# Crystals that contain silicon screened for maximum zone-centre phonon frequency without LO shift

The target is a maximum zone-centre phonon frequency without LO shift of 367 cm⁻¹, within 20 cm⁻¹. The candidates are 11 crystals that contain silicon. They are calculated one after the other with MACE-MPA-0 in MACE 0.3.16. Below are the candidates with their volume per atom, taken from earlier calculations.

| candidate | structure | volume per atom (Å³) |
|---|---|---|
| Hf3Si3N8 | C2 | 11.803 |
| Co2PdRuSi8 | Pmm2 | 14.239 |
| NiPdRu6Si4 | Pm | 13.002 |
| HfTi2TaSi4 | Pmmm | 15.598 |
| Pd2Si3Ge | Pn-3m | 17.083 |
| ZrSi2Ge3 | I-4m2 | 23.749 |
| SiN2O7 | P6_3/m | 10.191 |
| SiGe | zinc blende | 21.703 |
| Ir4SiGe3 | Cm | 16.036 |
| Zr2TiNbSi4 | Pm | 16.428 |
| VSi2B | R3m | 11.873 |

Among crystals that contain silicon, those with a larger volume per atom mostly have a lower maximum zone-centre phonon frequency without LO shift. We use this trend to choose the next candidate.

1. The search begins with SiGe. The result is 316 cm⁻¹.
2. This is too low. The next candidate should have a smaller volume per atom. Pd2Si3Ge, at 17.083 Å³, gives 245 cm⁻¹.
3. Contrary to the rule of thumb, Pd2Si3Ge moved the result away from the target. The volume per atom does not account for everything. More candidates follow. Since the result is too low, the next choice is Co2PdRuSi8, with a smaller volume per atom of 14.239 Å³. The calculation gives 364 cm⁻¹.

The result matches the target within the tolerance. The search ends with this crystal after three runs.